Using VASP with PBEsol, we search for the thickness of a film with (11-20) faces that gives ZnS (wurtzite) a band gap of 2.556 eV, accepting any result within 0.010 eV of this value. Within the present set of calculations, the setting can take only the values 5.7, 7.6, 9.5 and 11.3 Å, and values in between are not accessible.

The first run, at 5.7 Å, gives 2.809 eV. The extreme setting used in the first run produced a value that was too high, which leaves only one side of the range open. The run with 7.6 Å follows and gives 2.731 eV. Since the previous step was in the right direction but too short, we proceed to 9.5 Å, where the result is 2.625 eV. The change moved the value toward the target without reaching it. The next run is therefore made further on, at 11.3 Å, and yields 2.552 eV. The result therefore agrees with the target of 2.556 eV within the tolerance, and no further runs are needed.